# Adjustment of pressure to reach the required lattice parameter a of NaN3 (R-3m)

At which pressure does the lattice parameter a of NaN3 (R-3m) come to 3.647 Å, within 0.020 Å? Calculations with PBEsol in SIESTA answer this. Only the settings 0, 3, 6 and 9 GPa can be run.

At 3 GPa, the first result is 3.472 Å.

Value so far: too low. Known behaviour: pressure usually shortens the lattice parameters. Next setting: 0 GPa, result 3.649 Å.

This is within tolerance of the target, and the search ends.

By interpolation between the runs, exactly 3.647 Å corresponds to about 0.03 GPa.